**Setting the effective electron mass of HfO2 (P2_1/c) through the strain along [010] under uniaxial stress**

I search for the strain along [010] under uniaxial stress that gives HfO2 (P2_1/c) an effective electron mass of 1.245 mₑ, within 0.040 mₑ. The runs use PBE in Quantum ESPRESSO. The available runs cover -2, -1, 0, +1 and +2 %, with nothing in between.

I start at −1 % and get 1.687 mₑ. That is too high, and one run does not tell me which way to go, so I make a second run at 0 %. It gives 1.481 mₑ. A straight line through the last two runs reaches the target at about +1.1 %. The nearest setting available is +1 %, and it gives 1.347 mₑ. The linear estimate from the last two runs puts the target at about +1.8 %. At +2 %, the closest setting I can use, the value is 1.249 mₑ. That is within the tolerance, and the search stops here.